Among 12 films with (11-20) faces, one with a surface energy of 2.268 J/m² is sought. The tolerance is 0.090 J/m². Calculations use PET-MAD-S 1.6 in UPET and cover one candidate per run.

Earlier calculations give the mean nearest-neighbour distance for every candidate. The table lists them.

```
candidate          crystal structure    film  mean nearest-neighbour distance (Å)
AlInAsP(11-20)                  P3m1  10.3 Å                                2.433
Ca2NCl(11-20)                   R-3m   7.2 Å                                2.403
Hf3N2(11-20)                    R-3m  11.3 Å                                2.193
AlInSbAs(11-20)                  R3m   3.9 Å                                2.509
Cd5Te2SeS2(11-20)                R3m   6.5 Å                                2.578
AlIn4P5(11-20)                   R3m   4.1 Å                                2.432
YScAlN3(11-20)                  P3m1   9.6 Å                                2.046
Li2Mg4CoAu(11-20)               R-3m  11.3 Å                                2.673
ScInN2(11-20)                   R-3m   9.9 Å                                2.157
AlIn4As4P(11-20)                 R3m   6.4 Å                                2.543
Ti2N(11-20)                     R-3m   4.5 Å                                1.974
GaInSb2(11-20)                  P3m1   8.9 Å                                2.688
```

Earlier results for films with (11-20) faces show a trend. Those with a larger mean nearest-neighbour distance mostly have a lower surface energy. This guides the choice of candidates. The search starts with Ti2N(11-20). The calculated surface energy is 2.985 J/m². The value lies above the target. So the next candidate should have a larger mean nearest-neighbour distance. ScInN2(11-20) is chosen, at 2.157 Å. Its result is 2.330 J/m². This crystal matches the target of 2.268 J/m². The search is complete after two runs.